### Picking one of the crystals that contain silicon by its elastic constant C12

The task is to find which of 13 crystals that contain silicon reaches an elastic constant C12 of 150.71 GPa ±5.00 GPa. Candidates are run one by one with PET-OMAD-S in UPET. Previous calculations provide the volume per atom for each candidate, listed below.

```
candidate           volume per atom (Å³)
La3Si2N3O4 (I-4m2)                11.853
SiSn2C5 (R3m)                     12.220
CaSi2 (R-3m)                      21.867
SiP2 (Pa-3)                       15.301
HfNb3Si2C6 (P3m1)                 13.062
SiPb3S8 (R-3m)                    23.277
GaCuSiSe4 (I-4)                   22.581
Hf3Si5C8 (P-4)                    12.229
Si2Ge2PbC (P3m1)                  18.177
TaNbSi (P3m1)                     17.264
SrMg4Si3 (P4/mmm)                 21.647
LaIrSi3 (I4mm)                    17.672
Ba3Si2 (P4_32_12)                 31.956
```

Going by past results for crystals that contain silicon, those with a larger volume per atom mostly show a lower elastic constant C12, and the candidate is chosen accordingly. First up: SrMg4Si3, giving 18.90 GPa. As the value fell short of the target, La3Si2N3O4, whose volume per atom is smaller at 11.853 Å³, was calculated next and gave 218.30 GPa. By a linear estimate the target needs a volume per atom of about 15.173 Å³. I ran SiP2 (15.301 Å³), the nearest remaining, and got 70.33 GPa. A straight line through the last two results puts the target at a volume per atom of about 13.428 Å³. Closest among those left is HfNb3Si2C6 (13.062 Å³), which gives 128.12 GPa. A linear estimate from the last two points gives a volume per atom of about 12.187 Å³. SiSn2C5 (12.220 Å³) is nearest and gives 153.38 GPa. So this one matches 150.71 GPa, and the search ends here.